Finding the crystal among crystals that contain chlorine with the wanted density

We have 10 crystals that contain chlorine and want one whose density is 3.85 g/cm³, give or take 0.30 g/cm³. The density is calculated with PBE in VASP, one candidate at a time. Each candidate's mean atomic mass is known in advance, and the list is below.

```
candidate         structure  mean atomic mass (u)
Zn2Cl                   R3m                    55
Si3Cl2                 P6mm                    31
Mg2Cl3                 R-3m                    31
TiCl2F                 Cmm2                    34
WCl               NiAs type                   110
Sr3Cl            Cu3Au type                    75
SmTa3Cl2              P-3m1                   127
SnCl                   R-3m                    77
SnCl3            Cu3Au type                    56
TlPdCl3    cubic perovskite                    83
```

We lean on earlier results for crystals that contain chlorine, in which a higher mean atomic mass mostly goes together with a higher density. Our first calculation, for TiCl2F, gives 3.22 g/cm³. Too low. Going to a higher mean atomic mass, we tried Zn2Cl (55 u) and got 3.70 g/cm³. So this is the crystal we were looking for, and the search ends after two runs.